At which biaxial strain in the (100) plane does the volume per atom of Na4CuPdF8 (P-1) come to 12.391 Å³, to within 0.020 Å³? Calculations with r2SCAN in the unnamed code are used to find out. Runs are limited to -1.6, -0.8, 0, +0.8 and +1.6 %.

A first calculation at 0 % yields 12.525 Å³. The last value is too high. Because stretching a crystal usually gives it more volume, the search moves to -0.8 %. The result there is 12.441 Å³. A straight line through the last two points meets the target at about -1.28 %, so the next run is at -1.6 %, the nearest available setting. It gives 12.362 Å³. The target of 12.391 Å³ falls between the results for -1.6 % and -0.8 %, which are neighbouring settings, but neither result is within the tolerance. No available setting meets the target. The nearest result is 12.362 Å³, from -1.6 %. A straight line between the two results gives 12.391 Å³ at about -1.31 %.